Goal: find the biaxial strain in the (0001) plane at which the volume per atom of Sb (R-3m) reaches 32.90 Å³, within 0.04 Å³. We run PET-OMat-S calculations in UPET 0.3.1. We can run the calculations only at 0, +1.2, +2.4 and +3.6 %.

The run at 0 % gives 32.04 Å³. The value so far is too low. Since stretching a crystal usually gives it more volume, the next run moves to +2.4 %, which gives 32.61 Å³. A straight line through the last two runs reaches the target at about +3.6 %. The nearest available setting is +3.6 %, and it gives 32.92 Å³. That is within the tolerance. The search takes three runs in total.